To identify which of 10 crystals of space group Pmmm that contain oxygen had a band gap of 0.961 eV within 0.100 eV, the candidates were calculated individually with BLYP in SIESTA 5.4.2. The crystal structures had been relaxed beforehand with PBEsol. The candidates are listed below together with their mean atomic mass, which was known in advance.

```
candidate   mean atomic mass (u)
SiSn3O8                    42.68
SrHfTiPbO6                 61.72
HfSn3O8                    55.22
GeSn3O8                    46.40
Si3SnO8                    27.58
HfV3O8                     38.28
BaCaZrHfO6                 54.31
BaZrHfPbO6                 71.02
BaSrZrHfO6                 59.07
BaMgZrHfO6                 52.73
```

Earlier results for crystals of space group Pmmm that contain oxygen showed that those with a higher mean atomic mass mostly had a larger band gap, and this guided the choice of candidates.

The first candidate was BaSrZrHfO6, whose band gap came out as 3.429 eV. Being too high, the result led to the choice of HfV3O8, a crystal with a lower mean atomic mass of 38.28 u, which yielded 0.000 eV. A linear estimate based on the last two results gave a mean atomic mass of about 44.11 u. The candidate SiSn3O8, with 42.68 u, was closest and resulted in 0.953 eV. The crystal was therefore the one sought, and the search concluded.